Finding a crystal with a target band gap among crystals that contain copper

Among 11 crystals that contain copper, we look for one whose band gap comes to 3.161 eV, with a tolerance of 0.070 eV. We compute the band gap candidate by candidate, using HSE06 in Quantum ESPRESSO. The calculations use crystal structures that we relax beforehand with r2SCAN.

The table below lists the known mean atomic mass of each candidate.

```
candidate,structure,mean atomic mass (u)
CuCSN,P6_3mc,30.4
CsCuS2,Cmcm,65.1
BaSrCu2S2F2,P4mm,56.8
TaCuS3,Pnma,68.1
CsRbCu2S4,Amm2,59.2
YCuO2,R-3m,46.1
KNa2CuO2,I4mm,30.1
AlCuPt2F12,P-1,44.3
Al2CuAgO4,P-6m2,36.2
BaCu2O2,I4_1/amd,59.3
LaCuSO,P4/nmm,62.6
```

Earlier results show a trend for crystals that contain copper. When their mean atomic mass is higher, their band gap is mostly smaller, so I let this guide the choice.

Our first calculation treats Al2CuAgO4 and gives a band gap of 2.478 eV.

To raise the result, we look for a crystal with a lower mean atomic mass. KNa2CuO2, at 30.1 u, gives 3.137 eV.

The search stops here, after two runs, because this crystal meets the target closely enough.